Target: a Young's modulus of 40.2 GPa, within 10.0 GPa, among 10 crystals of three elements. Candidates are run one by one with PET-OMat-S in UPET. For each candidate, the mean nearest-neighbour distance from earlier calculations is as follows.

\begin{tabular}{lrr}
\hline
candidate & structure & mean nearest-neighbour distance (Å) \\
\hline
TaVB2 & R-3m & 2.20 \\
La3AlB & Pm-3m & 2.86 \\
Sc5GaN6 & C2/m & 2.22 \\
ScGe3B3 & R3m & 1.97 \\
MnFe2Co3 & P4/mmm & 2.47 \\
Ni3Cu3Sb2 & Pmm2 & 2.61 \\
NiCuRu2 & R3m & 2.56 \\
NiAgRu2 & I4/mmm & 2.62 \\
Zn2CoAu & P4/mmm & 2.58 \\
AlGa5Sb6 & Pm & 2.69 \\
\hline
\end{tabular}

Among crystals of three elements, a larger mean nearest-neighbour distance has mostly gone with a lower Young's modulus in earlier results, and the choice follows this. The first candidate is Sc5GaN6. Its Young's modulus comes out at 310.0 GPa. That is too high, so a crystal with a larger mean nearest-neighbour distance is next: La3AlB, at 2.86 Å. It gives 44.1 GPa. With this result the search is complete: this crystal meets 40.2 GPa.